This section determines, by SevenNet-0 calculations in SevenNet, the pressure that brings the volume per atom of LaScSi2O7 (C2) to 12.66 Å³ with a tolerance of 0.09 Å³. Runs may be carried out at 0, 4, 8, 12 and 16 GPa, and at no other settings.

A first calculation at 0 GPa returns 13.08 Å³.

It is known that pressure lowers the volume per atom. With the present value too high, the search therefore moves to 8 GPa, which returns 12.28 Å³.

Fitting a straight line to the last two results puts the target at roughly 4.2 GPa. The closest setting that can be used is 4 GPa, and it gives 12.67 Å³.

The target is reached to within tolerance, and the search ends.